Adjusting strain along [010] under uniaxial stress to bring SrHgPBr (Pmm2) to a target uniaxial stress

For SrHgPBr (Pmm2) I look for the strain along [010] under uniaxial stress that brings the uniaxial stress to -0.786 GPa, give or take 0.090 GPa, using revPBE+D3(BJ) in CP2K 2026.2. The settings available to me are -2, -1, +1 and +2 %, and no others.

The first setting I try is -1 %. Result: -0.418 GPa.

The value so far is too high. Since more stretching needs more tensile stress, I moved to -2 %, which gives -0.781 GPa.

That is inside the tolerance, and I need no further runs.